### Searching crystals of three elements for a chosen mean nearest-neighbour distance

We search among 16 crystals of three elements for one with a mean nearest-neighbour distance of 2.6075 Å. A difference of 0.0400 Å is allowed. Each candidate is calculated in turn with PBEsol in VASP 6.6.1.

For each candidate we already know the mean atomic mass:

| candidate | mean atomic mass (u) |
|---|---|
| LiAlH4 (I4_1/a) | 6 |
| Al4Ni15Ge (P4/mmm) | 53 |
| Cr2PdRu (P4/mmm) | 78 |
| Ag4Bi3Sb (P-6m2) | 148 |
| TaNiSi4 (R-3m) | 59 |
| MoGeC2 (P3m1) | 48 |
| Ca2AsCl (P3m1) | 48 |
| In2BiSb3 (P-6m2) | 134 |
| LiZn2Al2 (P4/nmm) | 38 |
| Sb2AsS2 (C2/m) | 77 |
| MgFeCo2 (P4/mmm) | 50 |
| CoCuO2 (R-3m) | 39 |
| ZrSi3O8 (Immm) | 25 |
| Sc4VN5 (R-3m) | 30 |
| HfTi2N3 (R32) | 53 |
| CaHgF4 (P4/mmm) | 53 |

We choose the next candidate with a rule from earlier results. For crystals of three elements, the mean nearest-neighbour distance is mostly larger when the mean atomic mass is higher. First we calculate TaNiSi4. Its mean nearest-neighbour distance is 2.3488 Å. The value is below the target. Next comes Cr2PdRu, whose mean atomic mass is higher at 78 u. The result is 2.5842 Å. This crystal meets the target of 2.6075 Å. The search ends after two runs.